Finding the biaxial strain in its plane at which W2Mo2Te4Se3S (single layer) reaches a given mean nearest-neighbour distance

I looked for the biaxial strain in its plane at which the mean nearest-neighbour distance of W2Mo2Te4Se3S (single layer) comes to 2.570 Å, within 0.001 Å, using PET-OMat-S in UPET. The available settings for runs are 0, +0.5, +1 and +1.5 %, and no others.

The first setting is 0 %. The result is 2.567 Å. The value so far is too low. Since stretching a crystal usually moves its atoms apart, the next run was +1 %, which gave 2.574 Å. A straight line through the last two runs reaches the target at about +0.43 %. The nearest available setting is +0.5 %, which gives 2.571 Å. The result is within the tolerance. The search is finished after three runs.

Here are the runs, in the order in which they were made:

```json
[
  {"strain (%)": 0, "mean nearest-neighbour distance (Å)": 2.567},
  {"strain (%)": 1, "mean nearest-neighbour distance (Å)": 2.574},
  {"strain (%)": 0.5, "mean nearest-neighbour distance (Å)": 2.571}
]
```